Among 10 crystals of space group I4_1md, which one has an elastic constant C13 of 128.1 GPa (within 4.0 GPa)? We compute candidates singly with MACE-MPA-0 in MACE 0.3.16.

We start from the mean nearest-neighbour distance of the candidates, which earlier calculations provide and the following table shows.

| candidate | mean nearest-neighbour distance (Å) |
|---|---|
| NbP | 2.519 |
| TiMoN | 2.074 |
| NbN | 2.232 |
| NbS | 2.507 |
| NbSiO4 | 1.813 |
| TaS | 2.497 |
| TaAs | 2.613 |
| ScTaO4 | 2.003 |
| NbAs | 2.615 |
| LaTiSi | 2.786 |

Earlier results on crystals of space group I4_1md guide the search. In that group, crystals whose mean nearest-neighbour distance is larger mostly have a lower elastic constant C13.

A first calculation for NbAs yields 115.6 GPa.

That is too low, so we take a crystal with a smaller mean nearest-neighbour distance: NbP, with 2.519 Å. It gives 127.8 GPa.

The result satisfies the target 128.1 GPa, so the search ends here. It takes two runs.